**Finding the biaxial strain in the (001) plane at which Hf2SiGeO8 (I-4) attains a chosen minimum direct gap**

This section concerns the biaxial strain in the (001) plane needed for the minimum direct gap of Hf2SiGeO8 (I-4) to reach 4.39 eV, within a tolerance of 0.01 eV. I ran PBEsol calculations in VASP at successive settings. Calculations can be carried out only at the following settings: 0, +0.5, +1 and +1.5 %.

The first run, at 0 %, gave 4.65 eV. Starting from an extreme setting gave a value that was too high. With every remaining setting on one side, +0.5 % was tried next, and the result was 4.57 eV. The last two runs, joined by a straight line, point to about +1.63 %. At +1.5 %, the closest available setting, I obtained 4.39 eV. The result agrees with the target within the tolerance, and the search was complete after three runs.